Among 15 crystals that contain tantalum, a crystal with a mean nearest-neighbour distance of 2.86 Å, within 0.03 Å, is sought. Each mean nearest-neighbour distance comes from an r2SCAN+D3(BJ) calculation in the unnamed code, done one candidate after another.

Below, the known mean atomic mass is given for each candidate.

| candidate | mean atomic mass (u) |
|---|---|
| HfTaNb2S8 (C2/m) | 67 |
| TaWSe4 (P-6m2) | 113 |
| KNaTa2S6 (P4/mmm) | 62 |
| TiTaNb2N4 (P3m1) | 59 |
| TaMo3S8 (Pmm2) | 60 |
| TaAgO3 (cubic perovskite) | 67 |
| TaWMoS6 (P3m1) | 73 |
| Ta5Te2 (I4/mmm) | 166 |
| TaNb (Cmmm) | 137 |
| TaWMoS6 (Cm) | 73 |
| TaNbS4 (P-6m2) | 67 |
| Ca2ScTaO6 (P4/mmm) | 40 |
| Ba2LaTaO6 (C2/m) | 69 |
| NaLiTaNbO6 (R3) | 40 |
| Ta2WMoS8 (Cm) | 75 |

In earlier results for crystals that contain tantalum, crystals with a higher mean atomic mass mostly show a larger mean nearest-neighbour distance, and the candidates are chosen accordingly.

For the first candidate, TaWSe4, the result is 2.56 Å.

Too low. Next comes Ta5Te2, whose mean atomic mass is higher at 166 u, and it gives 2.87 Å.

With the target of 2.86 Å met within the tolerance, this crystal is the one that was looked for.